For MnO (I-4m2), we look for the biaxial strain in the (001) plane at which the volume per atom equals 11.296 Å³ within 0.007 Å³. Each run uses LDA in the unnamed code. We can run the calculation only at -1.5, -0.75, 0, +0.75 and +1.5 %.

At -1.5 %, the starting point, the calculation yields 11.228 Å³. The value so far is too low. Since stretching a crystal usually gives it more volume, the next run moves to -0.75 %, which gives 11.262 Å³. A linear estimate from the last two runs places the target near 0.00 %. We run at 0 %, the closest available setting, and obtain 11.296 Å³. Here the result reaches the target of 11.296 Å³ within the tolerance, and the search ends.